It is to be determined at which number of layers the band gap of WSeS (P-3m1) reaches 1.080 eV, within 0.050 eV. This is answered by calculations with PBE in CP2K. Relaxed structures from PBE+D3(BJ) served as input for the calculations reported here. Runs are possible at the following settings only: 1, 2, 3 and 4 layers.

A first calculation at 3 layers yields 0.891 eV.
With the value too low and the direction unknown, the next run is placed at 1 layer, where 1.795 eV is found.
The runs at 1 layer and 3 layers lie on either side of the target, so an intermediate setting of 2 layers is used. This gives 1.072 eV.
The target is thereby met within the tolerance, so no further runs are made.